At which biaxial strain in the (0001) plane does the mean nearest-neighbour distance of GaN (wurtzite) reach 1.946 Å, to within 0.001 Å? Calculations with PBEsol in Quantum ESPRESSO 7.5 are used to find out. Only the settings 0, +1, +2 and +3 % are available for calculation.

At +3 %, the starting point, the result is 1.961 Å. As things stand the result is too high. We know that stretching a crystal usually moves its atoms apart, and this points towards +1 %. That setting gives 1.956 Å. That was a move in the right direction, though not a large enough one. Going further, to 0 %, gives 1.946 Å. Since this is close enough to 1.946 Å, the search ends at this point.